Here the target is a transverse strain of 0.65 % for SrLiGaP2 (I-4m2), within 0.07 %, and the quantity we vary is the strain along [110] under uniaxial stress. Calculations are done with SevenNet-l3i5 in SevenNet 0.13.0. Keep in mind that calculations are available only at -2, -1, +1 and +2 %, so the answer has to be one of these settings.

The first run, at -1 %, gives 0.34 %. So far the result is too low. Recall that a crystal that is stretched in one direction usually shrinks across it. Following that, we try -2 % next and obtain 0.69 %. That is close enough to the target of 0.65 %, and the search ends after two runs.